Which of 12 crystals that contain carbon has a mean nearest-neighbour distance of 2.01 Å, within 0.03 Å? We calculate the mean nearest-neighbour distance with rev-vdW-DF2 in VASP 6.6.1, one candidate at a time. The following list shows the mean atomic mass, known for all candidates.

| candidate | mean atomic mass (u) |
|---|---|
| GeC11 (P-6m2) | 17.06 |
| Si7Ge4SnC4 (P3m1) | 40.87 |
| TaGeSnC (P3m1) | 96.08 |
| Si3SnPbC3 (R3m) | 55.77 |
| Sc3InC (Pm-3m) | 52.34 |
| Zr2Si3Sn2C3 (R3m) | 54.02 |
| Se2C (CdI2 type) | 56.65 |
| LiC12 (P6/mmm) | 11.62 |
| TaSi3SnC3 (R3m) | 52.49 |
| TiSiSnC (Pmm2) | 51.67 |
| Si3GeC2 (P6_3mc) | 30.15 |
| CuAgB2C2 (P-3m1) | 36.18 |

In crystals that contain carbon, a higher mean atomic mass usually comes with a larger mean nearest-neighbour distance, according to earlier results. The search relies on this.

We start with GeC11. Its mean nearest-neighbour distance comes out as 1.53 Å. The result falls short of the target. We move to a higher mean atomic mass and pick TaSi3SnC3 (52.49 u), which gives 2.02 Å. This crystal is the one the search looks for, and the search ends after two runs.